Calculations with HSE06+D3(BJ) in the unnamed plane-wave code determine at which biaxial strain in the (010) plane the maximum zone-centre phonon frequency without LO shift of CdHg3O4 (Pm) reaches 604.68 cm⁻¹ within 2.00 cm⁻¹. Calculations are available only at -2, -1, 0, +1 and +2 %.

At 0 %, the first run yields 618.71 cm⁻¹.
This is too high, and one run does not show which way to go, so a second run is made at +1 %. It gives 610.57 cm⁻¹.
A straight line through the last two runs reaches the target at about +1.7 %. The nearest available setting, +2 %, gives 604.11 cm⁻¹.
This meets the target within tolerance, which ends the search.